Screening titanium-doped crystals that contain nitrogen for a target substitution energy

We look for a crystal among 14 titanium-doped crystals that contain nitrogen whose substitution energy is −2.6 eV, to within 0.2 eV. Each candidate is calculated in turn, using r2SCAN in the unnamed plane-wave code. Earlier calculations give the distance to the site's neighbours for every candidate. The following table lists them.

```
candidate  crystal structure                                                                defect  mean distance to neighbours (Å)
TaN                  WC type                                            Ti-doped, cell of 36 atoms                             2.22
Nb5C2N3                   Cm                                            Ti-doped, cell of 30 atoms                             2.23
Hf5N4                   R-3m                                            Ti-doped, cell of 36 atoms                             2.24
ZrVN2                  P-3m1  Ti-doped, −4.5% biaxial strain in the (0001) plane, cell of 36 atoms                             2.24
Zr5HfN6                  P-1                                            Ti-doped, cell of 24 atoms                             2.25
WMoN2                 Pmc2_1                                            Ti-doped, cell of 32 atoms                             2.18
VWN2                    Pmm2                                            Ti-doped, cell of 32 atoms                             2.13
HfMoCN                  P3m1                                            Ti-doped, cell of 36 atoms                             2.28
TaW7N8                    Pm                                            Ti-doped, cell of 32 atoms                             2.18
NbMoN2                 P-6m2                                            Ti-doped, cell of 36 atoms                             2.16
Ta3CN2                   R32                                            Ti-doped, cell of 24 atoms                             2.23
YAlInN3                 P3m1                                            Ti-doped, cell of 54 atoms                             2.22
Zr5C3N2                 R-3m                                            Ti-doped, cell of 30 atoms                             2.27
ZrHf2CN2                P3m1                                            Ti-doped, cell of 24 atoms                             2.27
```

Within titanium-doped crystals that contain nitrogen, the distances to the site's neighbours and substitution energies from earlier results mostly rise together. A larger distance to the site's neighbours thus points to a higher substitution energy. This guides which candidate is tried next. The calculation for Ti-doped TaN comes first. It yields −0.6 eV. Too high, so we move to a smaller distance to the site's neighbours. The candidate is Ti-doped NbMoN2, at 2.16 Å. The calculation yields −4.4 eV. The target is higher than this result. A candidate with a larger distance to the site's neighbours is therefore chosen. Ti-doped WMoN2, at 2.18 Å, gives −2.5 eV. This is the crystal that was looked for. No further candidates need to be checked.